Among 8 crystals of space group P-4m2, we looked for a crystal whose formation energy came to -2.788 eV/atom, to within 0.100 eV/atom, running AM05 in Quantum ESPRESSO for one candidate at a time.

Here is the mean nearest-neighbour distance for each candidate, as known from earlier calculations.

```
candidate  mean nearest-neighbour distance (Å)
NbAlO4                                   1.903
ZrHfO4                                   2.068
ScNbO4                                   2.004
Si3Ge                                    2.370
LaNbO4                                   2.151
GePb3                                    2.830
YGaN2                                    2.068
YNbO4                                    2.088
```

Earlier work on crystals of space group P-4m2 had shown that a larger mean nearest-neighbour distance mostly meant a higher formation energy, so we chose accordingly. The search began with YNbO4, at -2.924 eV/atom. The value was too low. Next came LaNbO4, a crystal with a larger mean nearest-neighbour distance (2.151 Å), and it gave -2.776 eV/atom. This was the crystal we wanted, so we stopped there.